### A band gap to order: choosing from crystals with the cubic perovskite structure that contain bromine

Among 8 crystals with the cubic perovskite structure that contain bromine, I looked for a band gap of 3.78 eV to within 0.10 eV, calculating one candidate at a time with PBE in VASP.

I started from earlier calculations, which provide the volume per atom of every candidate, as listed below.

| candidate | volume per atom (Å³) |
|---|---|
| KSrBr3 | 42.87 |
| NaSrBr3 | 42.53 |
| MoBrF3 | 19.24 |
| SrTlBr3 | 42.14 |
| ZnTlBr3 | 29.26 |
| NaMgBr3 | 30.01 |
| NaSnBr3 | 39.89 |
| NaTiBr3 | 29.78 |

To pick the next candidate, I leaned on a pattern seen in earlier results for crystals with the cubic perovskite structure that contain bromine: where the volume per atom is larger, the band gap is mostly larger as well.

1. The search opens with NaTiBr3, whose band gap turns out to be 0.00 eV.
2. That is too low, so next comes a crystal with a larger volume per atom: KSrBr3, with 42.87 Å³. It gives 3.72 eV.

This is the crystal I was looking for, and the search ends after two runs.